### Finding the pressure that gives AlAgTe2 (I-42d) a chosen lattice parameter c

At which pressure does the lattice parameter c of AlAgTe2 (I-42d) come to 11.9205 Å, within 0.0200 Å? This is answered with LDA in SIESTA. The available runs are limited to 0, 1.5, 3 and 4.5 GPa.

The first run, at 4.5 GPa, gives 11.6918 Å.

The next run uses 3 GPa and gives 11.7996 Å. This choice follows from the last result, which was too low, and from the fact that pressure usually shortens the lattice parameters.

A linear estimate from the last two runs puts the target near 1.3 GPa. The closest available setting is 1.5 GPa, which gives 11.9102 Å.

That is within the tolerance, so no further run is needed.